We ask at which biaxial strain in the (001) plane the mean nearest-neighbour distance of SrNbO3 (cubic perovskite) reaches 2.1965 Å, within 0.0020 Å, and answer this with PBEsol calculations in CP2K. Runs are available at -2.4, -1.2, 0, +1.2 and +2.4 % and at no other settings.

Our first calculation was done at 0 %. It yields 2.1849 Å.

The value so far is too low. Since stretching a crystal usually moves its atoms apart, the next run moved to +1.2 %, which gave 2.1907 Å.

A straight line through the last two runs reaches the target at about +2.4 %. The nearest available setting is +2.4 %, which gives 2.1975 Å.

This is close enough to 2.1965 Å to satisfy the tolerance, and the search stops at this point.